**Density of states near the Fermi level among crystals of space group R3m that contain nitrogen**

Search across 16 crystals of space group R3m that contain nitrogen. Target density of states near the Fermi level: 0.348 states/eV per atom ± 0.020 states/eV per atom. Each candidate is run with LDA in VASP 6.6.1.

Earlier calculations supply volume per atom for all candidates, listed below.

| candidate | volume per atom (Å³) |
|---|---|
| Ga5AsN4 | 12.8 |
| HfVCN | 10.0 |
| ZrHf2Ti2N5 | 10.4 |
| WMoN | 11.7 |
| CdGeN2 | 13.3 |
| B4Sb2AsN | 13.8 |
| Ti2Nb2VN5 | 9.4 |
| HfTi4CN4 | 9.7 |
| In4Sb2AsN | 27.0 |
| Al4Sb2AsN | 22.0 |
| ZrTiCN | 10.8 |
| HfTaCN | 11.1 |
| TaMoN | 12.3 |
| TaNbCN | 10.7 |
| HfNbCN | 11.1 |
| ZrHfCN | 11.8 |

Guide for the selection: in earlier results for crystals of space group R3m that contain nitrogen, volumes per atom and densities of states near the Fermi level mostly move in opposite directions.

First candidate: ZrHfCN. Density of states near the Fermi level: 0.236 states/eV per atom. The result is below target, so Ti2Nb2VN5, with a smaller volume per atom of 9.4 Å³, is next. It gives 0.475 states/eV per atom. From a linear estimate, the target lies at a volume per atom of about 10.7 Å³. TaNbCN has 10.7 Å³ and yields 0.302 states/eV per atom. Linear estimate: volume per atom near 10.4 Å³. ZrHf2Ti2N5, at 10.4 Å³, is nearest among those left and gives 0.337 states/eV per atom. This crystal meets the target within tolerance. The search stops here.